This page records a search among 11 crystals of three elements for a density of 3.73 g/cm³ (tolerance 0.10 g/cm³). Each candidate was calculated individually with LDA as implemented in Quantum ESPRESSO. Each candidate is listed below together with its known mean atomic mass.

<table>
<tr><th>candidate</th><th>structure</th><th>mean atomic mass (u)</th></tr>
<tr><td>ScInN2</td><td>R-3m</td><td>46.9</td></tr>
<tr><td>Al3NiCu2</td><td>P4/mmm</td><td>44.5</td></tr>
<tr><td>AlGaO3</td><td>R-3</td><td>28.9</td></tr>
<tr><td>TiSiC2</td><td>P3m1</td><td>25.0</td></tr>
<tr><td>Na3FeO4</td><td>Pmn2_1</td><td>23.6</td></tr>
<tr><td>BaTiS3</td><td>cubic perovskite</td><td>56.3</td></tr>
<tr><td>NbSiC2</td><td>Pm</td><td>36.3</td></tr>
<tr><td>ZrSiC2</td><td>R3m</td><td>35.8</td></tr>
<tr><td>InNiCu</td><td>P3m1</td><td>79.0</td></tr>
<tr><td>Zr3CN</td><td>R3m</td><td>59.9</td></tr>
<tr><td>RbMo2O6</td><td>Fd-3m</td><td>41.5</td></tr>
</table>

Among crystals of three elements, a higher mean atomic mass has in earlier results mostly gone together with a higher density, and the search makes use of this. The value obtained for NbSiC2, the starting candidate, is 5.08 g/cm³. As the result exceeds the target, the search moves to a lower mean atomic mass. The next candidate, Na3FeO4 (23.6 u), yields 3.30 g/cm³. The last two results define a straight line. It reaches the target at a mean atomic mass of about 26.7 u. Among those left, TiSiC2 is closest, at 25.0 u, and gives 3.70 g/cm³. This is the crystal that was looked for, and the search concludes after three runs.